For Ti2Al3PtRu4 (R3m), which strain along [0001] under uniaxial stress gives a uniaxial stress of -9.01 GPa, within 0.80 GPa? We answer this with calculations in UPET, using PET-OMat-S. Runs are possible at -3, -1.5, +1.5 and +3 % and at no other settings.

The search starts at +3 %. The result there is 6.84 GPa. The current value is too high. It is known that more stretching needs more tensile stress, so the appropriate next step is -1.5 %, for which the value is -4.16 GPa. A linear estimate from the last two runs puts the target at roughly -3.5 %. We therefore run at -3 %, the closest available setting, and obtain -8.89 GPa. Since this is close enough to -9.01 GPa, the search ends at this point.